For MoTe4Br (single layer), the strain along the line at right angles to a shortest lattice vector under uniaxial stress yielding a minimum direct gap of 1.651 eV to within 0.006 eV is sought. HSE06@PBE calculations with GPAW are used for this purpose. The crystal structures were not relaxed in these calculations but taken from a prior relaxation with PBEsol. The search was confined to the discrete settings -1, 0, +1 and +2 %.

An initial run at 0 % yields 1.566 eV. This falls short of the target, and with only one run available the direction of change is unknown. A run at −1 % gives 1.535 eV.

A linear estimate from the last two runs places the target near +2.7 %, so the closest available setting, +2 %, is used next and yields 1.651 eV. With this value, the target of 1.651 eV is reached within the tolerance after three runs, and the search was stopped.